Finding a target mean nearest-neighbour distance among crystals that contain niobium

Among 10 crystals that contain niobium, which one has a mean nearest-neighbour distance of 2.63 Å, within 0.02 Å? I find out with r2SCAN calculations in VASP 6.6.1, one crystal at a time.

Below is the mean atomic mass of all candidates, known before the search.

```
candidate           mean atomic mass (u)
Nb2Ge3Pb4C3 (P3m1)                   106
KNaNb2O6 (R3)                         34
TaNbSi (Ima2)                        101
Hf3Nb2S10 (I4/mmm)                    69
Li3NbS4 (P-43m)                       30
Ta3Nb3Al2 (Pmm2)                     109
NbCu3Se4 (P-43m)                      75
Nb4FeSi (P4/mcc)                      76
TaNb5C6 (Amm2)                        60
Hf2TiNbN4 (I-4m2)                     69
```

I choose the candidates using a trend from earlier results: among crystals that contain niobium, the mean nearest-neighbour distance is mostly larger where the mean atomic mass is higher.

For TaNbSi, the first candidate, I get a mean nearest-neighbour distance of 2.60 Å.

The result is below the target. I therefore choose Nb2Ge3Pb4C3, with a higher mean atomic mass of 106 u, and get 2.45 Å.

The rule of thumb fails for Nb2Ge3Pb4C3, whose result moved away from the target. Clearly mean atomic mass does not decide everything. I continue. Since the value is too low, I move to Ta3Nb3Al2, whose mean atomic mass is higher at 109 u. The result is 2.63 Å.

This is the crystal I was after, which ends the search.